The question is at which biaxial strain in the (001) plane the mean nearest-neighbour distance of RuSi (P2_13) reaches 2.3767 Å, within 0.0005 Å. Calculations with PBEsol in the unnamed code answer it. Runs are available only at the following settings: -1.5, -0.75, 0, +0.75 and +1.5 %.

A first calculation at 0 % yields 2.3785 Å. The value so far is too high. It is known that stretching a crystal usually moves its atoms apart. The next setting is chosen on the side this points to. That setting is −0.75 %. It gives 2.3766 Å. The tolerance is met. The search is complete after two runs.